**Finding the biaxial strain in the (001) plane that gives SiSn (rock salt) a chosen volume per atom**

The question: at which biaxial strain in the (001) plane does the volume per atom of SiSn (rock salt) reach 21.982 Å³, within 0.050 Å³? Calculations with MACE-MPA-0 in MACE answer it. Only the settings -1.5, -0.75, 0, +0.75 and +1.5 % are open to us.

The starting point is 0 %. There the value is 22.218 Å³.

So far the value is too high. We know that stretching a crystal usually gives it more volume. The search therefore moves to -1.5 %. The result is 21.687 Å³.

The last two runs define a straight line. That line hits the target at roughly -0.67 %. The run at -0.75 %, the nearest setting, gives 21.953 Å³.

That result is close enough to the target of 21.982 Å³. The search stops here.